## Identification of a crystal with a specified mean nearest-neighbour distance among crystals that contain indium

Among 10 crystals that contain indium, a crystal with a mean nearest-neighbour distance of 2.825 Å (tolerance 0.040 Å) was sought. Each candidate was calculated in turn with r2SCAN in VASP. The mean atomic mass of each candidate was already known and is listed below.

```
candidate           mean atomic mass (u)
Al4In2WO12 (P1)                    37.55
InCl (Cmcm)                        75.13
In2CuAsSe2 (I-4m2)                 87.67
ScAlGa2In4O12 (P1)                 43.13
ScAlIn2N4 (R-3m)                   44.70
InAgSn (R3m)                      113.80
Ga3In4BSb8 (P3m1)                 103.33
Al3InSb2As2 (Cmm2)                 73.64
In5CuO8 (F-43m)                    54.69
Li2InPb (P6_3/mmc)                 83.97
```

Previous results for crystals that contain indium had shown that a higher mean atomic mass was mostly accompanied by a larger mean nearest-neighbour distance, and the next pick was based on this.

A first calculation for Li2InPb returned 2.883 Å.

With the result too high, the search moved to a lower mean atomic mass: InCl (75.13 u), which gave 2.819 Å.

The requirement was met, and no further crystals were examined.